## The biaxial strain in the (001) plane that gives NbC (rock salt) a chosen density

The task is to find a biaxial strain in the (001) plane for NbC (rock salt). At that biaxial strain in the (001) plane, the density should be 8.24 g/cm³, within 0.02 g/cm³. Calculations with PBEsol in CP2K 2026.2 answer this. The settings at which a calculation may be performed are restricted to -2.4, -1.6, -0.8 and 0 %.

Start at 0 %. The result is 7.91 g/cm³. So far the result was too low. It is known that stretching a crystal usually lowers its density. That pointed to -1.6 % as the next setting. The run gave 8.12 g/cm³. Draw a straight line through the last two results. It meets the target near -2.51 %. The closest setting is -2.4 %, which gives 8.23 g/cm³. The value is close enough to the target. No further runs are needed.